Matching a wanted volume per atom within crystals of the NiAs type

Which of 10 crystals of the NiAs type has a volume per atom of 21.78 Å³, within 0.40 Å³? I worked through them one at a time with LDA calculations in CP2K.

The mean atomic mass is already known for every candidate, as listed below.

| candidate | mean atomic mass (u) |
|---|---|
| MnTe | 91 |
| GaAs | 72 |
| CoSe | 69 |
| HgSe | 140 |
| CoSb | 90 |
| TiS | 40 |
| NiS | 45 |
| FeP | 43 |
| MgS | 28 |
| CrTe | 90 |

For crystals of the NiAs type, earlier results show that those with a higher mean atomic mass mostly have a larger volume per atom, so I used that to guide the choice. I started with HgSe, which gives 22.80 Å³. This is too high, so a crystal with a lower mean atomic mass is next: MnTe, with 91 u. It gives 21.52 Å³. That matches 21.78 Å³, so this is the crystal I was after, found in two runs.